### Screening crystals that contain magnesium for a target mean nearest-neighbour distance

There are 12 crystals that contain magnesium to choose from. The aim is a mean nearest-neighbour distance of 2.6032 Å, within 0.0200 Å. Candidates are calculated one after the other with LDA in SIESTA 5.4.2. The table below lists the mean atomic mass of each candidate. These values are already known.

```
candidate,mean atomic mass (u)
MgCuO2 (P-6m2),29.96
MgCdF4 (P4/mmm),35.45
MgSn5O6 (P4mm),59.49
Mg2ZnBeTe4 (R3m),79.18
MgCdSeS (P3m1),61.94
MgPb2S3 (Pmn2_1),89.15
Mg2Zn2Br3Cl5 (P1),49.69
MgCuPCl (R3m),38.57
MgZn2SeS2 (I-4m2),49.69
MgZn2CuO4 (P3m1),35.33
Mg5Se2S3 (R3m),37.56
MgZnSe2 (Pmc2_1),61.91
```

Among crystals that contain magnesium, a higher mean atomic mass mostly goes with a larger mean nearest-neighbour distance. Earlier results show this. We use it to choose the next candidate. First, MgCuPCl is calculated. Its mean nearest-neighbour distance is 2.3659 Å. The value lies below the target. So the next candidate should have a higher mean atomic mass. We take MgSn5O6, whose mean atomic mass is 59.49 u. The result is 2.1660 Å. With MgSn5O6, the value moved the wrong way. The rule of thumb does not hold here. The mean atomic mass alone does not decide the result. We continue. Since the result is too low, the next candidate has a higher mean atomic mass. It is Mg2ZnBeTe4, whose mean atomic mass is 79.18 u. The calculation gives 2.5992 Å. This value is close enough to 2.6032 Å. The search is complete after three runs.